Among 15 crystals that contain selenium, the search looks for one whose effective electron mass comes to 0.12 mₑ, give or take 0.01 mₑ, calculating candidates one by one with PBEsol+D3(BJ) in GPAW. Before these calculations, the crystal structures had been relaxed with a different method, PBEsol. Earlier calculations already provide the minimum direct gap of each candidate, listed in the table below.

| candidate | structure | minimum direct gap (eV) |
|---|---|---|
| MgZn2Se3 | P3m1 | 1.439 |
| Zn3HgTe2Se2 | Pmm2 | 0.302 |
| Zn3SeS2 | I-4m2 | 1.696 |
| MgZn2SeS2 | P3m1 | 1.722 |
| MgZnSe2 | R3m | 1.547 |
| KInSe2 | R-3m | 1.330 |
| Zn3CdSeS3 | R3m | 1.444 |
| Zn4SeS3 | P-43m | 1.807 |
| MgCd2Se3 | Imm2 | 1.090 |
| Zn10TeSe8S | Cm | 0.950 |
| BeCdSeS | P3m1 | 0.947 |
| Cd3Te2Se | Imm2 | 0.469 |
| CaBeSeS | P3m1 | 1.589 |
| Cd4SeS3 | P-43m | 0.860 |
| Na6AsPSe4S4 | P1 | 0.970 |

In earlier calculations on crystals that contain selenium, a larger minimum direct gap has mostly been accompanied by a larger effective electron mass, which gives the search a sensible direction.

The search starts with Cd3Te2Se, which gives 0.05 mₑ.

The result falls short, which calls for a crystal with a larger minimum direct gap. The choice falls on Cd4SeS3, at 0.860 eV, and the calculation gives 0.09 mₑ.

Joining the last two results with a straight line points to a minimum direct gap of about 1.153 eV. Among those still untried, MgCd2Se3 (1.090 eV) is nearest, and its result is 0.10 mₑ.

A straight line through the last two results puts the target at a minimum direct gap of about 1.550 eV. Of the crystals left, MgZnSe2 comes closest with 1.547 eV, and it gives 0.12 mₑ.

The result sits close enough to the target to settle the matter, and the search ends with this crystal after four runs.